Here we search 8 crystals of space group Imma for a net spin moment per atom of 0.59 μB, to within 0.02 μB. Each candidate is calculated in turn with PBE, using Quantum ESPRESSO 7.5.

For every candidate, earlier calculations provide the mean nearest-neighbour distance, listed below.

```
candidate	mean nearest-neighbour distance (Å)
Li2NbMnO4	2.0836
LaCoO3	2.0420
SrRuO3	2.1011
FeCo	2.4520
VCrO4	1.7727
VO2	1.8023
ScFeRh	2.6209
TiMnZnO4	2.0118
```

Previous results for crystals of space group Imma point to a simple pattern. Where the mean nearest-neighbour distance is larger, the net spin moment per atom is mostly larger as well, and the search follows that.

The first candidate is LaCoO3, with a net spin moment per atom of 0.27 μB. That is too low, so a crystal with a larger mean nearest-neighbour distance is next: Li2NbMnO4, whose mean nearest-neighbour distance is 2.0836 Å. It gives 0.59 μB. This crystal fits the target, and the search ends here.